A search over the pressure for a target density of Si7PbC8 (P3m1)

This search targets a density of 4.984 g/cm³ (within 0.020 g/cm³) for Si7PbC8 (P3m1) by varying the pressure. All runs use PET-OMat-S in UPET. Calculations were feasible at 0, 5, 10 and 20 GPa and at no other setting.

My first run, at 0 GPa, gives 4.561 g/cm³.

At this point my result was too low. It is known that pressure raises the density, so the next setting I chose was 5 GPa, and it yielded 4.681 g/cm³.

The last two runs, joined by a straight line, put the target at roughly 17.6 GPa. At 20 GPa, the nearest available setting, I find 4.991 g/cm³.

The result agrees with 4.984 g/cm³ within the tolerance, which concluded the search. In total I made three runs.